Here we look for a pressure that brings the change in volume per atom of CuPd (CsCl type) to −3.124 %. The tolerance is 0.400 %. The runs use r2SCAN in VASP. Keep the available settings in mind. They are 4, 8, 12 and 16 GPa, and nothing in between.

At 4 GPa, the first run gives −2.148 %. Since the first setting was at the end of the list and gave a value that is too high, the remaining settings all lie on one side. We take 8 GPa. The result is −4.046 %. The target of −3.124 % is bracketed by 4 GPa and 8 GPa, which are neighbouring settings. Both results still fall outside the tolerance. We report 8 GPa as the closest, with −4.046 %. If we draw a straight line between the two results, the target sits at about 6.1 GPa.